Which of 8 films that contain mercury has an ionisation energy of 5.38 eV, within 0.03 eV? The ionisation energy is calculated for one candidate at a time with LDA in SIESTA. All structures used here had first been relaxed with PBE.

For each candidate, the band gap has already been calculated. The values are as follows.

\begin{tabular}{lrrr}
\hline
candidate & crystal structure & film & band gap (eV) \\
\hline
ZnHg2Te2Se(100) & I-4m2 & 4.5 Å & 1.44 \\
MgCd3HgTe5(100) & Imm2 & 9.4 Å & 1.30 \\
HgTe(10-10) & P3\_221 & 11.0 Å & 1.02 \\
Zn2Hg3Te3Se2(11-20) & R3m & 4.5 Å & 1.87 \\
ZnHg2SeS2(11-20) & P3m1 & 8.3 Å & 1.18 \\
Sr3Hg2PbCl12(11-20) & – & 8 Å, Hg at the surface & 2.42 \\
CdHgS2(11-20) & P3m1 & 8.4 Å & 1.45 \\
Cd2HgTe2Se(010) & Imm2 & 6.9 Å & 1.16 \\
\hline
\end{tabular}

The choice is guided by earlier results for films that contain mercury, in which a larger band gap is mostly accompanied by a higher ionisation energy.

The search begins with ZnHg2SeS2(11-20), which gives 5.96 eV.

The result exceeds the target. The next candidate is therefore HgTe(10-10), whose band gap is smaller at 1.02 eV, and it yields 5.36 eV.

This crystal meets the target within the tolerance and is the one sought, found after two runs.